For ZnS (P6_3mc), which biaxial strain in the (11-20) plane brings the density to 4.094 g/cm³, within 0.006 g/cm³? We calculate it with r2SCAN, using the unnamed code. The available runs are at -0.8, 0, +0.8 and +1.6 % only.

The first run, at +1.6 %, gives 4.054 g/cm³.

We are too low at the moment. We know that stretching a crystal usually lowers its density. That points to +0.8 %, which gives 4.094 g/cm³. This is close enough to 4.094 g/cm³, within the tolerance. The search ends after two runs.